At which pressure does the volume per atom of AlAs (zinc blende) reach 22.0 Å³, within 0.1 Å³? To answer this, calculations with PBEsol in Quantum ESPRESSO are run at several settings. A run is possible at each of 0, 1.5, 3, 4.5 and 6 GPa, and these are the only settings we can use.

We begin at 0 GPa, where the calculation yields 22.9 Å³. The result up to this point is too high. It is known that pressure lowers the volume per atom, so the setting has to be shifted accordingly, and with 3 GPa the calculation gives 22.0 Å³. This meets the target of 22.0 Å³ within the tolerance, and so the search is finished.